**Adjusting pressure to reach a chosen elastic constant C12 for Na (bcc)**

We want the pressure that brings the elastic constant C12 of Na (bcc) to 26 GPa, give or take 1 GPa. Calculations with PBEsol, run in Quantum ESPRESSO, are used to find it. Worth bearing in mind that runs are limited to 0, 2, 4, 6 and 8 GPa.

Starting at 0 GPa, the result is 7 GPa. As the opening run used the end-most setting and the result was too low, the search can only go one way from here. 2 GPa gave 14 GPa. By a linear estimate the target sits at about 5.4 GPa, so the next run is at the nearest available setting, 6 GPa. Result: 26 GPa. This meets the target of 26 GPa to within the tolerance, and the search ends.